The aim here is to find the biaxial strain in the (0001) plane at which ScAlGaInO6 (R3) attains a volume per atom of 10.46 Å³, to within 0.01 Å³. The volume per atom is computed with PBEsol in Quantum ESPRESSO. Calculations are available only at the following settings: -2.25, -1.5, -0.75 and 0 %.

The first run, at 0 %, gives 10.56 Å³.

The current value is too high, and the physics offers a clear guide here: stretching a crystal usually gives it more volume. Following this, the search turns to -1.5 %, where the value is 10.37 Å³.

From a linear estimate based on the last two runs, the target should lie near -0.79 %. A run at the nearest available setting, -0.75 %, gives 10.46 Å³.

With the result now inside the tolerance, the search ends. It required three runs in all.